Crystals of space group Immm: identification of a crystal with a specified volume per atom

Target: volume per atom of 27.72 Å³, within 0.80 Å³, among 13 crystals of space group Immm. Method WC, program SIESTA 5.4.2, one candidate per run. Already available for all candidates is the mean atomic mass:

```json
[
  {"candidate": "Sc4AlN5", "mean atomic mass (u)": 27.7},
  {"candidate": "ZrMo2N3", "mean atomic mass (u)": 54.2},
  {"candidate": "Al3GaTe3Se", "mean atomic mass (u)": 76.6},
  {"candidate": "ZrTiSi2O8", "mean atomic mass (u)": 26.9},
  {"candidate": "ZrTi2N3", "mean atomic mass (u)": 38.2},
  {"candidate": "Ge2SnSe3", "mean atomic mass (u)": 83.5},
  {"candidate": "CrB4", "mean atomic mass (u)": 19.0},
  {"candidate": "Hf2TiN3", "mean atomic mass (u)": 74.5},
  {"candidate": "Hg2PbTeSe2", "mean atomic mass (u)": 149.0},
  {"candidate": "Si3GeO8", "mean atomic mass (u)": 23.7},
  {"candidate": "Sn3TeSe2", "mean atomic mass (u)": 106.9},
  {"candidate": "Ba2PdO3", "mean atomic mass (u)": 71.5},
  {"candidate": "GaIn3Te3Se", "mean atomic mass (u)": 109.5}
]
```

For crystals of space group Immm, a higher mean atomic mass has mostly been found together with a larger volume per atom in earlier results. The next candidate was selected on this basis.

Ba2PdO3 is calculated first: 17.18 Å³. Too low. Next is GaIn3Te3Se, whose mean atomic mass is higher (109.5 u). Result: 27.56 Å³. This crystal is the one sought, and the search ends here.